Screening lead vacancies in crystals that contain sulfur for a wanted value of the defect formation energy

The task is to find, among 8 lead vacancies in crystals that contain sulfur, one with a defect formation energy of 2.715 eV ± 0.050 eV. Candidates are calculated one after another with PBE in VASP 6.6.1.

For each candidate, the table lists the outward shift of the neighbours obtained in earlier calculations.

```
candidate   crystal structure                                                                              defect  mean outward shift of neighbours (Å)
TiPbSO2                  P4mm                                                        Pb vacancy, cell of 29 atoms                                 0.159
Pb3TeSeS                 P3m1                                 Pb vacancy (next to 3 S and 3 Se), cell of 23 atoms                                 0.168
CdPb5TeS5                  Cm                                          Pb vacancy (site 3 of 5), cell of 23 atoms                                 0.061
Sn2Pb3SeS4                 Cm                                          Pb vacancy (site 3 of 3), cell of 29 atoms                                 0.167
MgPb2SeS2                Immm                                                        Pb vacancy, cell of 29 atoms                                 0.084
SnPb4Se3S2               R-3m                                          Pb vacancy (site 2 of 2), cell of 29 atoms                                 0.128
PbS                    I4/mmm              Pb vacancy, +2.25% biaxial strain in the (001) plane, cell of 31 atoms                                 0.107
SnPb2SeS2                P3m1  Pb vacancy (next to 6 S), +1% biaxial strain in the (0001) plane, cell of 23 atoms                                 0.247
```

The choice of candidates is guided by a trend seen in earlier results for lead vacancies in crystals that contain sulfur: where the outward shift of the neighbours is larger, the defect formation energy is mostly lower.

The Pb vacancy in PbS is calculated first, and its defect formation energy is 2.634 eV.

The value is too low, so the search turns to a smaller outward shift of the neighbours: the Pb vacancy in MgPb2SeS2, at 0.084 Å, gives 1.925 eV.

The result for the Pb vacancy in MgPb2SeS2 moved away from the target, against the rule of thumb, so the outward shift of the neighbours is not all that counts. The search continues. Since the value is too low, the next crystal should have a smaller outward shift of the neighbours. The choice is the Pb vacancy in CdPb5TeS5, at 0.061 Å, and it yields 2.740 eV.

The result matches the target of 2.715 eV within the tolerance, and this crystal is the one sought. The search ends after three runs.